Which strain along [0001] under uniaxial stress gives ScInN2 (R-3m) the desired static permittivity

For ScInN2 (R-3m), we search for the strain along [0001] under uniaxial stress that gives a static permittivity of 41.0 within 0.1. The runs use PBEsol in VASP 6.6.1. Calculations are available only at -2.25, -1.5, -0.75 and 0 %.

A first run at 0 % yields 42.6. The search began at an end of the available settings. That result exceeds the target. The next candidate is -1.5 %, on the only side left. It yields 41.0. The target is reached within the tolerance. In total, two runs were made.